This report tracks a search: we vary the biaxial strain in the (10-10) plane for CaMg2Sb2 (P-3m1) until its density reaches 3.881 g/cm³ within 0.009 g/cm³, calculating with PBE in VASP. At present the workflow accepts just the settings -1.2, 0, +1.2 and +2.4 %.

At 0 %, the first calculation yields 3.822 g/cm³.

The result so far is too low. Since stretching a crystal usually lowers its density, the search moves to −1.2 %, which gives 3.886 g/cm³.

That meets the tolerance, and the search for 3.881 g/cm³ ends here.

By interpolation, the setting for exactly 3.881 g/cm³ is about −1.11 %.